## Which of the crystals that contain yttrium has the wanted volume per atom

We look for a crystal with a volume per atom of 13.10 Å³, allowing 0.10 Å³, among 13 crystals that contain yttrium. One candidate at a time is calculated with r2SCAN in VASP. For all candidates the mean atomic mass is known beforehand. The table below gives it.

| candidate | mean atomic mass (u) |
|---|---|
| YScTi2O6 (P3m1) | 32.56 |
| YPtSb (half-Heusler) | 135.25 |
| Y4Hf3SnO14 (R-3m) | 56.08 |
| LaYO3 (R-3c) | 55.16 |
| Y2CuAgO4 (P-6m2) | 51.65 |
| Y4SiO8 (C2/m) | 39.36 |
| Lu3Y3Ta2O14 (C2) | 62.61 |
| LaYH2O4 (Pm) | 36.73 |
| YScO3 (I4/mcm) | 36.37 |
| YSc3InN5 (Imm2) | 40.86 |
| Y2Hf2O7 (Fd-3m) | 58.80 |
| YScBN3 (Pm) | 31.12 |
| Y6ScGaN8 (R-3m) | 47.51 |

To choose among the candidates, we use what earlier results for crystals that contain yttrium show: a higher mean atomic mass mostly comes with a larger volume per atom.

First calculated is Y4Hf3SnO14, and the result is 12.90 Å³. That is too low, so the next candidate has a higher mean atomic mass: Y2Hf2O7, with 58.80 u. It gives 12.91 Å³. The result falls short, and the next choice is Lu3Y3Ta2O14, whose mean atomic mass of 62.61 u is higher. It yields 13.07 Å³. This is close enough to 13.10 Å³, so this crystal is the answer to the search.